Among 9 crystals of space group Cm, we look for one whose mean nearest-neighbour distance equals 2.37 Å to within 0.02 Å. The mean nearest-neighbour distance is calculated with r2SCAN in VASP, one candidate after another. The table below lists the mean atomic mass of every candidate, which is known in advance.

```
candidate      mean atomic mass (u)
Si6GeSn2C3                     42.9
ScAl3Ga2N6                     29.1
Cs2Y2Hg2Se3S3                  98.2
Ti5NbC3N3                      34.2
GaIn4Sb3P2                     95.6
Si10GePb                       46.7
Ta3AlCo6Ir2                   109.0
Nb2V2N5                        39.7
Mg2Cd6Se5S3                    75.9
```

Within crystals of space group Cm, earlier results show that a larger mean nearest-neighbour distance is mostly found together with a higher mean atomic mass, and we let this guide the choice.

Beginning with Mg2Cd6Se5S3, we find a mean nearest-neighbour distance of 2.56 Å. This is too high, so a crystal with a lower mean atomic mass is chosen next: Si6GeSn2C3, with a mean atomic mass of 42.9 u. It gives 2.07 Å. Since the value is too low, the search turns to a higher mean atomic mass, choosing Si10GePb (46.7 u). It gives 2.38 Å. The result lies close enough to the target of 2.37 Å, and this crystal is therefore the one sought.